### Screening crystals that contain cobalt for a target density

We are given 15 crystals that contain cobalt and wish to find one whose density lies within 0.200 g/cm³ of 4.751 g/cm³. The density is computed for a single candidate at a time, with PBE in GPAW 26.7.0. The mean atomic mass of each candidate is already known and is given in the table below.

```
candidate   structure  mean atomic mass (u)
ZrCo3B2        P6/mmm                    48
Co3Cu            C2/m                    60
TaCoSi2Ge2        R3m                    74
CoNi2Pd        P4/mmm                    71
MnFeCo2        P4/mmm                    57
CoNiSi4      I4_1/amd                    38
MgCo6Ge6       P6/mmm                    63
CoCu2Ag          P2/m                    73
MnCoNi2         F-43m                    58
MnFeCo3Ni3       P4mm                    58
Fe2CoPd        P4/mmm                    69
CdFeCo2        P4/mmm                    72
CoRh          WC type                    81
CoSi        rock salt                    44
CoNi2Sn6       I4/mmm                    99
```

We are guided by earlier results for crystals that contain cobalt: within this group, a higher mean atomic mass mostly goes with a higher density. Starting with CoCu2Ag, the calculation gives 9.182 g/cm³. The result is above the target. The next candidate should have a lower mean atomic mass, and CoNiSi4, at 38 u, gives 4.874 g/cm³. This is the crystal we were looking for, so the search ends here.